At which biaxial strain in the (110) plane does Fe6CoPt (P4/mmm) reach an in-plane stress of 6.7 GPa, within 0.6 GPa? I worked this out with MACE-MPA-0 calculations in MACE. Runs are possible at -3, -1.5, +1.5 and +3 % and at no setting in between.

At −1.5 %, the first result was −2.9 GPa. With the current value too low, and given that more stretching needs more tensile stress, the sensible next step was +1.5 %. It produced 3.3 GPa.

From a linear estimate through the last two runs, the target should be at about +3.1 %. At +3 %, the nearest available setting, the result was 6.6 GPa. With that, the target of 6.7 GPa is met within the tolerance, and the search is done.